The question here is at which strain along [100] under uniaxial stress the mean nearest-neighbour distance of GaIn7Te4Se4 (Pm) reaches 2.6919 Å, within 0.0006 Å. We answer it with MACE-MPA-0+D3(BJ) calculations in MACE 0.3.16. Only the settings -2, -1, 0, +1 and +2 % were available for the runs.

The initial setting is 0 %, and it gives 2.6948 Å. Because stretching a crystal usually moves its atoms apart, a result that is too high tells us which side of the range to try next. We therefore choose −2 % and obtain 2.6888 Å.

From a straight line through the latest two values, the target falls at roughly −1.0 %. Running the nearest setting, −1 %, gives 2.6916 Å. After three runs, the setting −1 % gives 2.6916 Å and satisfies the target.

The complete set of runs, in order of execution, is given in the table that follows.

| strain (%) | mean nearest-neighbour distance (Å) |
|---|---|
| 0 | 2.6948 |
| −2 | 2.6888 |
| −1 | 2.6916 |